At which share of Zn replaced by Mg does the density of ZnSe (zinc blende) reach 4.2 g/cm³, within 0.1 g/cm³? Calculations with PET-MAD-S 1.6 in UPET answer this. Only a discrete set of settings can be examined here, namely 0, 25, 50, 75 and 100 %.

The first run, at 0 %, gives 5.3 g/cm³.
The first run used a setting at one end of the available range, and its value came out too high. Only the settings on one side of it therefore remain, and the next is 50 %, which gives 4.2 g/cm³.
The target of 4.2 g/cm³ is thus met within the tolerance, and the search ends.